Locating the uniaxial strain along z that yields a desired band gap for Cs2AgBiBr6 (Fm-3m)

We determine the uniaxial strain along z at which Cs2AgBiBr6 (Fm-3m) attains a band gap of 0.95 eV to within 0.01 eV, using PBEsol in the unnamed code. No setting other than -3, -2.25, -1.5 and 0 % can be sampled.

We start at 0 % and obtain 1.10 eV. The first run used a setting at one end of the available range and gave a value above the target, so only settings on one side remain. The next run, at -2.25 %, gives 0.95 eV. This lies within the tolerance, and the search ends after two runs.